For WSi2 (I4/mmm), the volume per atom is to be brought to 13.542 Å³, within 0.020 Å³, by choosing the pressure. Calculations with PBE in Quantum ESPRESSO 7.5 at different settings settle the question. Here the available settings are 0, 2, 4, 6 and 8 GPa, and results exist for no others.

Starting at 0 GPa, the result is 13.655 Å³. We know that pressure lowers the volume per atom. With the value so far too high, this tells us to continue with 4 GPa, and that run yields 13.416 Å³.

A straight line through the last two runs reaches the target at about 1.9 GPa. The nearest available setting is 2 GPa, which gives 13.533 Å³. With 13.533 Å³ at 2 GPa, the target of 13.542 Å³ is met, and the search ends after three runs.